### Crystals that contain fluorine screened by volume per atom

The question was which of 10 crystals that contain fluorine had a volume per atom of 18.628 Å³, within 0.400 Å³. It was answered by CHGNet 0.3.0 calculations in the chgnet package, one candidate after another.

The mean atomic mass was available for all candidates before the search and is shown in the following table.

| candidate | mean atomic mass (u) |
|---|---|
| NaZnF3 (Pnma) | 29.1 |
| NiF2 (rutile) | 32.2 |
| Li2MnF5 (C2/c) | 20.5 |
| Cs2AuPtF6 (Fm-3m) | 77.2 |
| MgCdF4 (P4/mmm) | 35.5 |
| Cd3Br2Cl2F2 (Fmmm) | 67.3 |
| MnPbAsF (P4/nmm) | 89.0 |
| Mg2ScSe3F (P-6m2) | 49.9 |
| Li2ZrF6 (P-31m) | 24.3 |
| Cs2NiF6 (Fm-3m) | 48.7 |

Earlier results for crystals that contain fluorine showed that those with a higher mean atomic mass mostly had a larger volume per atom. This guided the choice of candidates.

First, NaZnF3 was calculated, giving 12.246 Å³. To raise the value, a higher mean atomic mass was needed. Mg2ScSe3F, with a mean atomic mass of 49.9 u, came next and gave 19.012 Å³. This crystal met the target of 18.628 Å³ and was therefore the one sought.